For MgGeN2 (R3m), we search for the biaxial strain in the (0001) plane that gives a strain normal to the plane of 0.6 % within 0.1 %, using PBEsol in GPAW. For this question, the data set offers runs at -1.5, -0.75, +0.75 and +1.5 % and nowhere else.

A first run at +0.75 % returns -0.3 %. So far the result is too low. Because a crystal that is stretched in a plane usually gets thinner across it, the next run uses -1.5 % and obtains 0.6 %. With this result inside the tolerance, the search is complete.